For TiO2 (Pbcn), the strain along [001] under uniaxial stress required to bring the effective hole mass to 1.062 mₑ, within 0.005 mₑ, was established by a series of LAK calculations with VASP. The search is limited to the values -0.8, 0, +0.8 and +1.6 %, at which calculations can be performed.

The search was started at +0.8 %, where 1.096 mₑ was found. As the result exceeded the target and one run does not indicate the direction, a second calculation was performed at -0.8 %, yielding 1.171 mₑ. A straight line through the last two runs reaches the target at about +1.53 %. The nearest available setting, +1.6 %, gave 1.064 mₑ. The target of 1.062 mₑ is thus met within the tolerance, and the search was concluded after three runs.